### Which of the crystals with the rock-salt structure has the wanted density

Which of 11 crystals with the rock-salt structure has a density of 3.3 g/cm³, within 0.2 g/cm³? The density is calculated for one candidate at a time, with SevenNet-l3i5 in SevenNet 0.13.0.

For each candidate, the known mean atomic mass is shown in the table.

| candidate | mean atomic mass (u) |
|---|---|
| ScP | 38 |
| GdSb | 140 |
| SbTe | 125 |
| SrS | 60 |
| PbO | 112 |
| LiBr | 43 |
| GaP | 50 |
| BiTe | 168 |
| InBi | 162 |
| PbSe | 143 |
| AsTe | 101 |

Among crystals with the rock-salt structure, a higher mean atomic mass mostly goes with a higher density. This follows from earlier results and guides the search.

We start with PbSe, which gives 7.9 g/cm³. The value exceeds the target. LiBr, whose mean atomic mass is lower at 43 u, is calculated next. It gives 3.4 g/cm³. The result is close enough to the target of 3.3 g/cm³. This crystal is the answer, found after two runs.